The task is to find the biaxial strain in the (001) plane that brings the maximum atomic spin moment of BaNi3O4 (Cmmm) to 0.22 μB, within 0.05 μB. Each run is an r2SCAN+rVV10 calculation in the unnamed code. Runs are available only at -4.5, -3, -1.5 and 0 %.

The search starts at 0 %, which gives 1.20 μB. The search starts at the edge of the range of settings. That first value is already too high. So every remaining candidate lies on one side. Next comes -3 %. The result is 1.15 μB.

The direction was correct. The step was too short. At -4.5 %, further along, the value is 0.20 μB. The result is close enough to 0.22 μB. The search is complete after three runs. An interpolation between runs places exactly 0.22 μB at about -4.47 %.